The aim is to locate the biaxial strain in the (0001) plane for which the mean nearest-neighbour distance of Si3Ge (R3m) comes to 2.3649 Å within 0.0030 Å, using PBE in VASP 6.6.1. We can run the calculation at -3, -1.5, 0, +1.5 and +3 % and at no other setting.

The first run, at +3 %, gives 2.3994 Å.

Because stretching a crystal usually moves its atoms apart, a result that is too high points toward +1.5 %. Running that setting gives 2.3929 Å.

The last step went the right way but not far enough, so the next run is further on at 0 %, giving 2.3796 Å.

A linear estimate from the last two results points to roughly -1.7 %. Running at -1.5 %, the nearest setting to that, gives 2.3659 Å.

The result is within the tolerance, which ends the search after four runs.

To keep track of everything, I have put all the runs in one table, in the order they were done.

| strain (%) | mean nearest-neighbour distance (Å) |
|---|---|
| 3 | 2.3994 |
| 1.5 | 2.3929 |
| 0 | 2.3796 |
| -1.5 | 2.3659 |